The task is to find which of 9 films with (100) faces that contain arsenic has a work function of 2.13 eV, within 0.07 eV. We calculate the work function one candidate at a time with PBE in Quantum ESPRESSO. Earlier calculations give the mean nearest-neighbour distance of each candidate, as listed below.

\begin{tabular}{lrrr}
\hline
candidate & crystal structure & film & mean nearest-neighbour distance (Å) \\
\hline
Pd2PbAs2(100) & P4/nmm & 4.4 Å & 2.585 \\
Ga3In2As3N2(100) & Imm2 & 3.9 Å & 2.230 \\
LaRh2As2(100) & P4/nmm & 6.5 Å & 2.589 \\
RbRuMoAs2(100) & I-4m2 & 5.8 Å & 2.709 \\
TaAsP(100) & C2/m & 12.1 Å & 2.567 \\
BaYAs(100) & I4/mmm & 8.9 Å & 3.089 \\
BaNiCuAs2(100) & I-4m2 & 8.4 Å & 2.548 \\
SrPd2As2(100) & I4/mmm & 6.7 Å & 2.649 \\
Cs2ZrAsP(100) & Immm & 10.4 Å & 2.920 \\
\hline
\end{tabular}

Earlier results for films with (100) faces that contain arsenic show that a larger mean nearest-neighbour distance mostly goes with a smaller work function. This guides the choice of the next candidate.

The first calculation, for RbRuMoAs2(100), returns a work function of 3.64 eV. The result exceeds the target. We move to a larger mean nearest-neighbour distance and take BaYAs(100) (3.089 Å), which yields 2.13 eV. The result lies within the tolerance, so this is the crystal we look for, found after two runs.